## The net spin moment per atom of Fe (bcc) as a function of biaxial strain in the (111) plane

Calculations with PBEsol in Quantum ESPRESSO serve to establish the biaxial strain in the (111) plane at which Fe (bcc) attains a net spin moment per atom of 2.245 μB, within 0.007 μB. The available runs are restricted to the settings 0, +1.5, +3 and +4.5 %.

At 0 %, the first run yields 2.141 μB.

Because the initial run was made at the extreme setting and its value was too low, the search could continue in one direction only. At +3 % the value is 2.241 μB.

The result agrees with the target of 2.245 μB within the tolerance, so no further run is needed.